The share of In replaced by Au is varied until the lattice parameter a of In2O3 (R-3c) lies within 0.0008 Å of 5.4918 Å. The lattice parameter a is obtained with HSE06 in the unnamed code. Only the settings 0, 3.57, 6.25 and 25 % are available for calculation.

Run 1 is at 3.57 % and gives 5.4943 Å. This is above the target. Since one run gives no direction, a second is made at 0 %. The result is 5.4922 Å. This result matches the target of 5.4918 Å within the tolerance. The search ends here, after two runs.